We search 15 crystals of space group P4mm that contain ruthenium for one with a minimum optical phonon frequency of 114.93 cm⁻¹ (to within 4.00 cm⁻¹), calculating candidates one by one with PBEsol in the unnamed plane-wave code. For all candidates, the mean atomic mass is known in advance:

| candidate | mean atomic mass (u) |
|---|---|
| TiIrRuGe | 103.4 |
| TaAlRhRu | 103.0 |
| AlNiRuMo | 70.7 |
| HfTaNbRu3 | 125.9 |
| TiTaAlRu | 89.2 |
| AlCoCuRu | 62.6 |
| TaCuRhRu | 112.1 |
| Al3NiIrRu | 72.2 |
| TaAl3Ru2 | 77.3 |
| TaNbRu3W | 126.8 |
| NbAlRhRu | 81.0 |
| TiIrRuW | 131.2 |
| NbCuRhRu | 90.1 |
| TaAlCoRu | 92.0 |
| NiRuSi2 | 54.0 |

Earlier results for crystals of space group P4mm that contain ruthenium show that those with a higher mean atomic mass mostly have a lower minimum optical phonon frequency, which guides our choice among them.

We start with TaAlCoRu, which gives 142.80 cm⁻¹. The value is above the target. The next candidate should have a higher mean atomic mass. TaCuRhRu has 112.1 u, and it gives 115.18 cm⁻¹. This crystal is the one we were looking for, and the search ends here after two runs.